Reaching a wanted electron affinity in SnSe (Pnma) by adjusting the number of layers

The question for SnSe (Pnma) is this: at which number of layers does its electron affinity come to 3.23 eV, within 0.02 eV? Calculations with LAK in VASP 6.6.1 will tell us. Before these calculations were made, the crystal structures had been relaxed with a different method, rev-vdW-DF2. The only settings at which we can run the calculation are 1, 2, 3 and 4 layers.

The first run, at 1 layer, gives 2.96 eV.

The first run was made at one end of the range of settings, and its value came out too low. Only settings on one side of it are left to try, so we turn next to 2 layers, which gives 3.15 eV.

The direction was right and the step too short, so we continue to 3 layers and find 3.24 eV.

This meets the target of 3.23 eV within the tolerance, which brings the search to an end.